Volume per atom of VMo2S4 (C2/m) as a function of strain along [001] under uniaxial stress

Goal of this search: a volume per atom of 15.495 Å³ for VMo2S4 (C2/m), with a tolerance of 0.010 Å³. The setting varied is strain along [001] under uniaxial stress. Calculations use PBEsol in VASP. For this search, the available settings are -1.2, 0, +1.2 and +2.4 %. Values in between cannot be calculated.

We start at +1.2 %. The result is 15.409 Å³.

We know that stretching a crystal usually gives it more volume. The current value is too low. This points to +2.4 % as the next setting. The result is 15.490 Å³. Close enough. The target of 15.495 Å³ is reached, and the search ends after two runs.